## Screening of crystals that contain magnesium by effective hole mass

A crystal with an effective hole mass of 1.51 mₑ (tolerance 0.05 mₑ) is sought among 11 crystals that contain magnesium. Each candidate is calculated in turn, using PBEsol in VASP 6.6.1.

The table below lists the band gap for each candidate, as obtained in earlier calculations.

```
candidate             band gap (eV)
MgPb2S3 (P-3m1)                 0.3
Mg5Cd3S8 (P222)                 2.3
Mg4Ta2Se9 (P-3c1)               0.4
Mg4Cd4TeSe3S4 (Imm2)            1.2
Mg5Hg3SeS7 (P3m1)               0.6
Mg5PbSe4S2 (Cm)                 1.5
MgCdSe2 (I-42d)                 1.5
Mg6Te5Se (P-3m1)                0.4
Mg2Sb2O7 (C2/m)                 2.1
BaMg2P2 (P-3m1)                 1.1
Mg3ZnSi2Ge2N8 (P1)              3.1
```

In earlier results for crystals that contain magnesium, the effective hole mass is mostly larger where the band gap is larger. This was taken as a guide for the search among crystals that contain magnesium.

The search begins with Mg5Hg3SeS7, which gives 0.35 mₑ.

Too low. Next is MgCdSe2, whose band gap is larger (1.5 eV). Result: 0.34 mₑ.

The result for MgCdSe2 moved away from the target, against the rule of thumb. The band gap is therefore not all that counts. The search is continued. Since the result is too low, Mg5Cd3S8 follows, its band gap being larger at 2.3 eV. It gives 0.53 mₑ.

To raise the value, Mg3ZnSi2Ge2N8 is calculated (band gap 3.1 eV, larger): 1.51 mₑ.

With this result the search ends, since this crystal is the one being looked for.